At which biaxial strain in the (010) plane does Al3InAs2P2 (Pmm2) reach a mean nearest-neighbour distance of 2.4720 Å, within 0.0030 Å? I worked this out with MACE-MPA-0 calculations in MACE. Only -1.5, 0, +1.5 and +3 % are available as settings for these runs.

At +1.5 %, the first result was 2.4550 Å. With the current value too low, and given that stretching a crystal usually moves its atoms apart, the sensible next step was +3 %. It produced 2.4707 Å. This lands close enough to the target of 2.4720 Å, and the search ended after two runs.